Here we search for the biaxial strain in the (0001) plane that gives SiO2 (P3_221) a volume per atom of 12.797 Å³, within 0.050 Å³. Each run is a calculation with PET-OMAD-S in UPET 0.3.1. For this question, the runs are limited to -1, 0, +1 and +2 %. Other settings cannot be computed here.

We start at -1 % and get 12.661 Å³. The value so far is too low. Since stretching a crystal usually gives it more volume, the next run uses 0 %, and it gives 12.890 Å³. Between -1 % and 0 % there are no other settings to try, and the target of 12.797 Å³ falls between their results. Neither result is within the tolerance, though. The best we have is 0 %, at 12.890 Å³. A straight-line estimate puts the target at about -0.4 %.